**Reaching a target density in K2PdCl4 (P4/mmm) by adjusting the biaxial strain in the (100) plane**

We want to find the biaxial strain in the (100) plane at which K2PdCl4 (P4/mmm) has a density of 2.614 g/cm³, give or take 0.008 g/cm³. To find it, we run PET-OMAD-S calculations in UPET. The available settings are limited to 0, +1.2, +2.4 and +3.6 %.

Our first try is at 0 %, which gives 2.714 g/cm³. Our current value is too high, and stretching a crystal usually lowers its density. The search therefore moves to +1.2 %, which gives 2.662 g/cm³. From a straight line through the previous two runs, the estimate is about +2.3 %. The next run is at +2.4 %, as near to it as we can get, giving 2.611 g/cm³. This lies within the tolerance around the target of 2.614 g/cm³, and the search stops after three runs.

For reference, here are all of these runs again, in the order they were carried out.

| strain (%) | density (g/cm³) |
|---|---|
| 0 | 2.714 |
| 1.2 | 2.662 |
| 2.4 | 2.611 |